The aim of this part of the work was to locate the biaxial strain in the (0001) plane for which the minimum direct gap of MgCl2 (CdI2 type) equals 6.34 eV within a tolerance of 0.01 eV. The calculations were carried out with r2SCAN+D3(BJ) in the unnamed plane-wave code. Since runs are possible only at 0, +0.5, +1 and +1.5 %, the answer is restricted to these values.

The first calculation, at +1 %, gives 6.27 eV. Being too low, this result called for a second run to establish the direction of change. At +1.5 %, we obtain 6.19 eV. Drawing a straight line through the last two points suggests that the target is reached at roughly +0.56 %. At the nearest available setting, +0.5 %, the calculation yields 6.34 eV. The result is thus within the tolerance, and the search concluded after three runs in total.